For MgZnSi2O6 (Cm), we look for the strain along [010] under uniaxial stress at which the volume per atom equals 10.000 Å³ within 0.005 Å³. Each run uses rigid-ion Morse in LAMMPS 22 Jul 2025. The setting must come from the list -1, 0, +1 and +2 %, as these are the only values at which a run is possible.

We begin at 0 % and obtain 10.039 Å³. So far the value is too high. Given that stretching a crystal usually gives it more volume, the search turns to -1 %, where the calculation yields 10.003 Å³. The value falls within the tolerance, which concludes the search.